The target is a volume per atom of 12.738 Å³ for Zn3CdO4 (P3m1), with a tolerance of 0.008 Å³. We vary the strain along [0001] under uniaxial stress and compute each setting with PBEsol in the unnamed plane-wave code. Runs are possible only at 0, +1.5, +3 and +4.5 %, and the search therefore stays within this set.

We start at +3 % and obtain 12.842 Å³.

The current value is too high. Since stretching a crystal usually gives it more volume, the search moves to 0 %, which gives 12.742 Å³.

This lies within the tolerance, and the search ends after two runs.